## Searching crystals with the antifluorite structure for a target elastic constant C12

An elastic constant C12 of 96.1 GPa is wanted, within 3.0 GPa. The candidates are 10 crystals with the antifluorite structure. Each is calculated in turn, with PBEsol in VASP.

Earlier work provides volume per atom for each candidate, as listed in the following table.

```
candidate  volume per atom (Å³)
Mg2Pd                      20.3
Li2S                       15.1
Sn2Pb                      32.7
Zn2Pb                      23.1
Ag2O                       15.0
Rb2O                       25.1
Zn2Au                      17.9
Ir2P                       14.2
In2Pt                      21.6
Ga2Pd                      17.1
```

For crystals with the antifluorite structure, earlier results indicate that a larger volume per atom mostly goes with a lower elastic constant C12. The candidates are chosen with this in mind.

1. First, Mg2Pd is calculated. The result is 43.5 GPa.
2. The result is too low. A smaller volume per atom is therefore sought. Ir2P is chosen (14.2 Å³), and it gives 145.4 GPa.
3. The last two results are joined by a straight line. It meets the target near a volume per atom of 17.2 Å³. So Ga2Pd is taken, at 17.1 Å³, and gives 100.5 GPa.
4. A straight line through the last two results puts the target at a volume per atom of about 17.4 Å³. Of the crystals left, Zn2Au comes nearest, with 17.9 Å³. It gives 96.3 GPa.

This is the crystal that was looked for, and the search ends.